Goal: find the biaxial strain in the (0001) plane that gives Al2O3 (R-3c) a minimum direct gap of 5.91 eV, to within 0.03 eV. Method: PBEsol in GPAW 26.7.0. Only -0.75, 0, +0.75 and +1.5 % can be used as settings.

Starting at +1.5 % gives 5.46 eV. As the first run was made at an end of the range and fell short, there is just one direction left to explore. Trying +0.75 % gives 5.69 eV. The linear estimate from the last two runs is about +0.03 %. We take 0 %, the closest available setting. The result is 5.91 eV. The result lies within the tolerance, so the search is over.